**Target mean nearest-neighbour distance for FeCo2Pt (P2/m): search over shear strain between [010] and [100]**

Calculations with LDA in SIESTA are used to determine the shear strain between [010] and [100] at which the mean nearest-neighbour distance of FeCo2Pt (P2/m) equals 2.519 Å, within 0.002 Å. Calculations are available only at the following settings: 0, +1.12, +2.25 and +3.38 %.

At 0 %, the first run yields 2.530 Å.

The first run used the extreme setting at one end of the available range, and its value was already too high. Only settings on one side of it could therefore bring the value down, and the next run used +1.12 %, which gave 2.518 Å.

This lies within the tolerance of the target value, and the search ends here.